You want to know which of 11 films that contain cadmium comes to an ionisation energy of 5.361 eV, give or take 0.030 eV. I work through them one at a time with PBE in Quantum ESPRESSO 7.5. From earlier calculations, the candidates have the following values of band gap.

\begin{tabular}{lrrr}
\hline
candidate & crystal structure & film & band gap (eV) \\
\hline
Cd5Te2S3(100) & I-4m2 & 8.8 Å & 1.078 \\
MnCdSe2(11-20) & R3m & 8.6 Å & 0.519 \\
Cd4HgS5(11-20) & R3m & 4.2 Å & 1.827 \\
Cd2SnF6(100) & I4/mmm & 7.9 Å & 1.369 \\
ScInCdO4(11-20) & R3m & 5.2 Å & 1.299 \\
Cd3TeSeS(010) & Imm2 & 6.6 Å & 1.225 \\
CdSn2Te3(10-10) & P-3m1 & 15.5 Å & 0.370 \\
Cd3TeSe2(110) & – & 13 Å, Te at the surface & 0.880 \\
BeCdHgTe3(11-20) & P3m1 & 8.9 Å & 1.229 \\
ZnCdTe2(100) & Pmn2\_1 & 4.5 Å & 2.361 \\
CdHgAsI(11-20) & R3m & 4.6 Å & 1.969 \\
\hline
\end{tabular}

The choice follows a trend from earlier results for films that contain cadmium: a larger band gap mostly comes with a higher ionisation energy.

For BeCdHgTe3(11-20), the first candidate, the ionisation energy comes out at 5.207 eV. Since the result lies below the target, I pick Cd2SnF6(100), whose band gap is larger at 1.369 eV. It gives 5.649 eV. A linear estimate places the target at a band gap near 1.278 eV. Among the remaining crystals, ScInCdO4(11-20) with 1.299 eV is closest. It gives 5.375 eV. This lies within the tolerance, so the search ends with this crystal after three runs.